For Si5Ge (Imm2), the question is which share of Si replaced by As brings the lattice parameter a to 3.876 Å within 0.002 Å. Calculations with PBEsol in GPAW 26.7.0 were used to find out. It should be said that runs could only be carried out at 0, 4, 10 and 20 %, and no intermediate settings were considered.

A first run was made at 4 %, and the result is 3.880 Å. As the value is too high and the right direction is not yet known, the next run was at 10 %. It gives 3.888 Å. A straight line through the last two runs reaches the target at about 1.0 %. The nearest available setting is 0 %, which gives 3.876 Å. This is within the tolerance, so the search ended here.

The table below lists all of the runs described above, in the order in which they were carried out.

```
share replaced (%)	a (Å)
4	3.880
10	3.888
0	3.876
```